At which share of Os replaced by Ru does the longitudinal speed of sound of OsSi (CsCl type) come to 5.72 km/s, to within 0.05 km/s? This is answered here by PET-OMAD-S calculations using UPET. Only the settings 0, 25, 50, 75 and 100 % can be used for runs.

A first calculation is made at 25 %, with the result 5.88 km/s. The value is above the target, and the direction of change is not yet known, so 75 % is tried next. It gives 6.39 km/s. A straight line through the last two runs reaches the target at about 9 %. The nearest available setting, 0 %, gives 5.70 km/s. Agreement with the target within the tolerance is reached, and the search is closed, three runs having been made.